Using GFN1-xTB in tblite, we searched for the biaxial strain in the (001) plane at which the density of W2MoSe3S3 (Cm) equalled 8.06 g/cm³ within 0.02 g/cm³. The available settings were -1.6, -0.8, 0, +0.8 and +1.6 %, and no calculations were made between or beyond them.

The first run, at 0 %, gave 8.18 g/cm³.

The result so far was too high. Since stretching a crystal usually lowers its density, the next run used +0.8 %, which gave 8.07 g/cm³.

The value was within the tolerance of the target, which ended the search.